Selecting from crystals that contain silicon by minimum direct gap

Which of 9 crystals that contain silicon has a minimum direct gap of 1.4 eV, within 0.1 eV? To find out, we calculate the minimum direct gap of one candidate after another with HSE06@PBE in GPAW 26.7.0. Structural relaxation had been done separately, with PBEsol, prior to the calculations reported here.

Known values of the mean atomic mass for the candidates are collected in this table.

| candidate | mean atomic mass (u) |
|---|---|
| Si7PbC8 (P3m1) | 31.2 |
| Al3Si6N11 (P4bm) | 20.2 |
| ZnSiO3 (R3c) | 28.3 |
| SiGe2SnO8 (Immm) | 35.0 |
| Si3CO8 (C2/m) | 18.7 |
| Si4SnC5 (I-4) | 29.1 |
| Si5GeN8 (F-43m) | 23.2 |
| SiGe2SnO8 (C2/m) | 35.0 |
| Si3Ge (R3) | 39.2 |

In earlier results for crystals that contain silicon, crystals with a higher mean atomic mass were mostly found to have a smaller minimum direct gap. This is taken into account when selecting the next candidate.

1. The search begins with Si4SnC5. Its calculated minimum direct gap is 3.0 eV.
2. The result lies above the target. We therefore move to a higher mean atomic mass and calculate SiGe2SnO8 (Immm) (35.0 u), which yields 3.8 eV.
3. The step to SiGe2SnO8 (Immm) increased the distance to the target. Clearly the mean atomic mass does not account for everything, so we continue. Since the value is too high, the next candidate is Si3Ge, with a higher mean atomic mass of 39.2 u. Its result is 1.4 eV.

The search is complete after three runs, with this crystal as the result.